Using optB88-vdW in SIESTA 5.4.2, we calculate the mean nearest-neighbour distance of 12 crystals of space group I4/m one by one until a value of 2.259 Å, within 0.006 Å, is found. As a guide, the following table lists the known mean atomic mass of each candidate.

```
candidate,mean atomic mass (u)
Ba2ZrPbO6,67
Sr2ZrSnO6,48
Sc4AlN5,28
ZrHf4N5,88
Sr2NbSnO6,48
YSc4N5,34
Sr2HfSnO6,57
Ba2NbBiO6,67
Sr2TiSnO6,44
Ba2HfPbO6,76
ZrTi4N5,35
La6GaIn8Ge,118
```

To guide the choice, we rely on earlier results for crystals of space group I4/m: in these, a higher mean atomic mass is mostly found together with a larger mean nearest-neighbour distance.

For ZrTi4N5, the first candidate, the calculation yields 2.108 Å. We are below the target, so a crystal with a higher mean atomic mass comes next. For Sr2NbSnO6, with 48 u, the value is 2.151 Å. A straight line through the last two results puts the target at a mean atomic mass of about 81 u. Of the candidates left, Ba2HfPbO6 comes nearest, at 76 u, and it gives 2.246 Å. From a straight line through the two latest results, the target should be near a mean atomic mass of 80 u. The nearest candidate left is ZrHf4N5, at 88 u, with a result of 2.259 Å. Since the result falls within the tolerance, the search ends with this crystal.